# Searching among films that contain oxygen for a crystal with a chosen ionisation energy

Using SIESTA with vdW-DF, the workflow calculates the ionisation energy of 9 films that contain oxygen one by one until it finds a value of 6.356 eV, within 0.070 eV. The geometries entering the workflow had already been relaxed using PBE, not the method of the property calculations.

For each candidate, the band gap is known from previous calculations. The values are as follows.

| candidate | crystal structure | film | band gap (eV) |
|---|---|---|---|
| LiTaO3(11-20) | R3c | 10.4 Å | 3.424 |
| MgGeO3(001) | C2/c | 7.7 Å | 1.616 |
| TiO2(001) | rutile | 7.4 Å | 1.479 |
| Ba2CaMoO6(110) | Fm-3m | 12.0 Å | 2.004 |
| V2Cd2O7(110) | C2/m | 16.6 Å | 2.565 |
| BiVO4(110) | I4_1/amd | 5.2 Å | 3.163 |
| Al2O3(0001) | R-3c | 8.7 Å | 4.821 |
| AlGaO3(100) | C2/m | 11.8 Å | 3.074 |
| PbSbAsO6(11-20) | P312 | 5.2 Å | 2.717 |

Since, among films that contain oxygen, the ionisation energy has mostly been higher where the band gap is larger, the workflow takes this into account when choosing the next candidate.

The first calculation, for LiTaO3(11-20), yields 6.737 eV. This is too high, so the next candidate should have a smaller band gap. The choice is AlGaO3(100), whose band gap is 3.074 eV, and it gives 7.017 eV. Contrary to the rule of thumb, AlGaO3(100) lands further from the target, so the band gap cannot be the only factor. The search goes on. With the last result too high, V2Cd2O7(110) is chosen next for its smaller band gap of 2.565 eV. Its calculation gives 7.170 eV. Here the rule of thumb fails: V2Cd2O7(110) moves the result away from the target, showing that the band gap alone does not determine it. The workflow continues with another candidate. Since the result lies above the target, a crystal with a smaller band gap is taken next: MgGeO3(001), at 1.616 eV, which gives 6.356 eV. This crystal satisfies the target within the tolerance, which ends the search after four runs.